This section determines the share of Se replaced by S at which the volume per atom of MgSe (NiAs type) reaches 20.01 Å³, within 0.10 Å³, using PBEsol calculations in the unnamed plane-wave code. Calculations are available only at the settings 0, 16.7, 66.7, 83.3 and 100 %.

At 83.3 %, the initial run gives 17.95 Å³. The result lies below the target. Since one run alone does not indicate the direction, a second run follows at 66.7 %, giving 18.42 Å³.

A linear estimate from the last two results places the target near 11 %. The closest setting available, 16.7 %, yields 19.83 Å³. The last step did not go far enough, so 0 % follows, with a result of 20.31 Å³. No available setting meets the target within the tolerance. The target of 20.01 Å³ lies between the results for the neighbouring settings 0 % and 16.7 %, but neither result is close enough. The nearest is 16.7 %, with 19.83 Å³, and a linear interpolation between the two reaches the target at about 10 %.

All runs described above appear in the table below, in the order of their execution.

\begin{tabular}{lr}
\hline
share replaced (\%) & volume per atom (Å³) \\
\hline
83.3 & 17.95 \\
66.7 & 18.42 \\
16.7 & 19.83 \\
0 & 20.31 \\
\hline
\end{tabular}